The target is a Young's modulus of 212 GPa, within 7 GPa, among 12 crystals that contain carbon. The Young's modulus is obtained for one candidate at a time from SevenNet-0 calculations in SevenNet. For each candidate, the volume per atom has been obtained in earlier calculations. These values are as follows.

| candidate | structure | volume per atom (Å³) |
|---|---|---|
| Ti6CN5 | Cmmm | 9.7 |
| VW2MoC4 | Pmm2 | 10.2 |
| TiNb2C | R-3m | 15.1 |
| NbCr2C3 | P-3m1 | 9.4 |
| Nb3Mo2CN4 | Amm2 | 10.9 |
| Zr4C3O | R-3m | 12.9 |
| TaSi7C8 | R3m | 10.9 |
| TaC | NiAs type | 11.8 |
| Ta2SeC | P-6m2 | 14.9 |
| Ti4Ga2CN | P-3m1 | 13.5 |
| Si7SnC8 | P3m1 | 11.2 |
| Hf2TiSi3C6 | P31m | 12.4 |

In earlier results for crystals that contain carbon, the volume per atom and the Young's modulus mostly move in opposite directions: a larger volume per atom goes with a lower Young's modulus. This is used to select candidates.

1. Starting with TaC, the calculation gives a Young's modulus of 330 GPa.
2. This is too high, so a crystal with a larger volume per atom is taken next: Ta2SeC, whose volume per atom is 14.9 Å³. It gives 213 GPa.

This identifies the crystal sought, after two runs.